Searching crystals of three elements for a given elastic constant C12

The elastic constant C12 is to be 99 GPa, within 6 GPa, for one of 13 crystals of three elements. Candidates are calculated singly with PET-OMAD-S, using UPET. Earlier calculations give the mean nearest-neighbour distance of each candidate, listed below.

```
candidate,structure,mean nearest-neighbour distance (Å)
Ti2ZnN2,P4mm,1.9677
GaBP2,R3m,2.0653
Al2PtRh,P4/mmm,2.6039
Ca3SiS,Pm-3m,2.8049
NaLi2Ga2,I4/mmm,2.6372
Al2InSb3,I-4m2,2.6941
NaBS2,R3m,2.0453
Al4AsP3,R3m,2.3772
AlIn3Sb4,I-42m,2.7285
MgCdO2,I-42d,2.0320
Li2InPt,F-43m,2.7256
Ge2Sn5C3,R3m,2.3501
HfPbO3,cubic perovskite,2.2248
```

Earlier results suggest that, for crystals of three elements, a larger mean nearest-neighbour distance usually comes with a lower elastic constant C12, so we choose accordingly.

We begin with GaBP2, which gives 61 GPa.

Since the value falls short of the target, we choose a smaller mean nearest-neighbour distance: Ti2ZnN2 (1.9677 Å), which gives 155 GPa.

A straight line through the last two results puts the target at a mean nearest-neighbour distance of about 2.0258 Å. Of those left, MgCdO2 is nearest (2.0320 Å) and gives 103 GPa.

This crystal therefore meets the requirement, which ends the search.